This section seeks the pressure for which ZnHgSeS (R3m) attains a lattice parameter a of 4.082 Å, allowing a deviation of 0.005 Å. The lattice parameter a is calculated with PBE using VASP 6.6.1. Runs were possible at 0, 1, 2 and 4 GPa only, and the discussion below is confined to these settings.

The first calculation, at 0 GPa, gives 4.112 Å. At 2 GPa, the calculation gives 4.054 Å. This setting was selected because the preceding value was too high and because pressure usually shortens the lattice parameters. From the last two runs, a linear estimate gives about 1.0 GPa. Of the available settings, 1 GPa lies closest, and it yields 4.082 Å. This is sufficiently close to the target value of 4.082 Å, and the search ends here.